In this example we had 11 films with (001) faces that contain silicon and wanted to find one with a surface energy of 2.03 J/m², within 0.06 J/m². We calculated the surface energy with PBE in SIESTA, one candidate at a time.

For each candidate, the mean nearest-neighbour distance was available from earlier calculations, and we gathered these values into the table below.

```
candidate	crystal structure	film	mean nearest-neighbour distance (Å)
CoNiSi4(001)	C2/m	12.9 Å	2.3129
CaSi(001)	Cmcm	9.7 Å	2.7637
PdSi(001)	Pnma	9.1 Å	2.4551
NiSi(001)	Pnma	11.1 Å	2.2964
RuSi(001)	P2_13	4.7 Å	2.4071
TiSi(001)	Pnma	10.0 Å	2.4754
CoNiSiGe(001)	P2_1	13.8 Å	2.3531
Ni2SiGe(001)	P2_1/m	5.8 Å	2.3171
SnSiO4(001)	P-42_1m	11.9 Å	1.8771
BaSi(001)	Cmcm	10.4 Å	2.9156
TiSi2(001)	Cmcm	8.9 Å	2.4911
```

Our choice was guided by earlier results for films with (001) faces that contain silicon. In those, a larger mean nearest-neighbour distance had mostly come with a lower surface energy.

The first candidate was CoNiSiGe(001), and its surface energy came out as 1.07 J/m². Since the value was too low, the next candidate needed a smaller mean nearest-neighbour distance. We took SnSiO4(001) (1.8771 Å), which gave 2.29 J/m². The last value was too high, so we looked for a larger mean nearest-neighbour distance. With 2.2964 Å, NiSi(001) fit, and it gave 2.04 J/m². Its result fell within the tolerance of the target, and we ended the search after three runs.